For TiPdSi2 (Pmn2_1), the biaxial strain in the (001) plane giving a density of 6.09 g/cm³, within 0.01 g/cm³, was sought. The runs used PBE in VASP. Runs were available for -4.5, -3, -1.5 and 0 %, and only for these.

The run at 0 % came first and yielded 5.99 g/cm³. It is known that stretching a crystal usually lowers its density. With the value too low, -3 % was chosen next and gave 6.18 g/cm³.

A linear estimate from the last two runs put the target at about -1.6 %. The run was made at -1.5 %, the closest setting available, and gave 6.09 g/cm³. The search ended here, since the result was within the tolerance.